The search covers 11 crystals of space group P2/m that contain molybdenum, looking for a Fermi velocity of 7.78 ×10⁵ m/s give or take 0.10 ×10⁵ m/s. Each candidate is calculated in turn, with r2SCAN in the unnamed plane-wave code.

Each candidate has a known mean nearest-neighbour distance from earlier calculations. They are as follows.

```json
[
  {"candidate": "LuVMo2", "mean nearest-neighbour distance (Å)": 2.6607},
  {"candidate": "ScVMo2", "mean nearest-neighbour distance (Å)": 2.6689},
  {"candidate": "AgMo3", "mean nearest-neighbour distance (Å)": 2.6566},
  {"candidate": "WMo3", "mean nearest-neighbour distance (Å)": 2.7290},
  {"candidate": "HfNbMo2", "mean nearest-neighbour distance (Å)": 2.7542},
  {"candidate": "ZrVMo2", "mean nearest-neighbour distance (Å)": 2.6723},
  {"candidate": "HfVMo2", "mean nearest-neighbour distance (Å)": 2.6709},
  {"candidate": "TaWMo2", "mean nearest-neighbour distance (Å)": 2.7476},
  {"candidate": "MgNbMo2", "mean nearest-neighbour distance (Å)": 2.7052},
  {"candidate": "NbMo3", "mean nearest-neighbour distance (Å)": 2.7472},
  {"candidate": "TaNbMo2", "mean nearest-neighbour distance (Å)": 2.7536}
]
```

For crystals of space group P2/m that contain molybdenum, earlier results link a larger mean nearest-neighbour distance with a higher Fermi velocity in most cases. That trend steers the choice of candidate. AgMo3 is calculated first and gives 4.01 ×10⁵ m/s. Below the target, so the search moves to a larger mean nearest-neighbour distance. TaWMo2, with 2.7476 Å, gives 7.77 ×10⁵ m/s. That result meets the target of 7.78 ×10⁵ m/s, and the search stops after two runs.